To find out at which biaxial strain in the (001) plane the minimum direct gap of K2TaNbO6 (P4/mmm) equals 1.877 eV to within 0.005 eV, a series of PBEsol calculations was run in VASP. Only the settings -1, 0, +1 and +2 % were available for the runs.

At 0 %, the first calculation gives 1.942 eV. As the value so far is too high and one run gives no direction, a second calculation at +1 % was carried out, with the result 1.907 eV.

Drawing a straight line through the last two results, the target would be reached at about +1.9 %. The closest setting available is +2 %, and it gives 1.875 eV. Finally, +2 % gives 1.875 eV, meeting the target of 1.877 eV after three runs.